## Finding the strain along [110] under uniaxial stress that gives RbRuMoAs2 (I-4m2) a target volume per atom

For RbRuMoAs2 (I-4m2) we ask which strain along [110] under uniaxial stress gives a volume per atom of 22.63 Å³ within 0.01 Å³. The answer comes from a series of PET-OMAD-S calculations carried out in UPET 0.3.1. The available settings are 0, +0.8, +1.6 and +2.4 %, and no others can be used for a run.

Our first calculation is at 0 %. It gives 22.57 Å³. The current value is too low, and since stretching a crystal usually gives it more volume, we choose +1.6 % for the next run. It yields 22.69 Å³. A linear estimate from the last two runs puts the target near +0.80 %. We run at +0.8 %, the closest available setting, and get 22.63 Å³. That is within the tolerance, and the search ends here.